Using PBE in VASP 6.6.1, the volume per atom is calculated candidate by candidate until one of the 10 crystals that contain gallium comes within 0.6 Å³ of 11.8 Å³.

The following table lists the known mean atomic mass of each candidate.

```json
[
  {"candidate": "Ga3AsN2", "structure": "P-3m1", "mean atomic mass (u)": 52},
  {"candidate": "GaBBi2", "structure": "P-4m2", "mean atomic mass (u)": 125},
  {"candidate": "Ga3H5", "structure": "P6/mmm", "mean atomic mass (u)": 27},
  {"candidate": "ScGaS", "structure": "P4/nmm", "mean atomic mass (u)": 49},
  {"candidate": "Ga3Sb2As", "structure": "P3m1", "mean atomic mass (u)": 88},
  {"candidate": "GaCu", "structure": "rock salt", "mean atomic mass (u)": 67},
  {"candidate": "Ti2Ga3", "structure": "Pm-3m", "mean atomic mass (u)": 61},
  {"candidate": "GaP2", "structure": "P-4m2", "mean atomic mass (u)": 44},
  {"candidate": "GaAs4", "structure": "Im-3m", "mean atomic mass (u)": 74},
  {"candidate": "Ga4AsN3", "structure": "Amm2", "mean atomic mass (u)": 49}
]
```

For crystals that contain gallium, earlier results suggest that the volume per atom is mostly larger where the mean atomic mass is higher. Candidates are chosen with this in mind.

The search begins with Ti2Ga3, which gives 21.8 Å³.

The result exceeds the target. Moving to a lower mean atomic mass, the next candidate is Ga3H5 (27 u), which gives 12.1 Å³.

This crystal is the one that was looked for, found after two runs.